### The density of CuPd (CsCl type) as a function of biaxial strain in the (001) plane

Using PBEsol in VASP, I searched for the biaxial strain in the (001) plane that brings the density of CuPd (CsCl type) to 10.81 g/cm³, within 0.01 g/cm³. The available settings are -2, -1, 0, +1 and +2 %. No runs are possible between or beyond these values.

My first run was at 0 %. It gave 10.85 g/cm³. The current value is too high. Stretching a crystal usually lowers its density, so I chose +2 % as the next setting. It gave 10.77 g/cm³. Drawing a straight line through the last two results, I expected the target near +1.0 %. The closest setting I could use was +1 %, which gave 10.81 g/cm³. Since this lies within the tolerance, no further runs were needed. The search took three runs in total.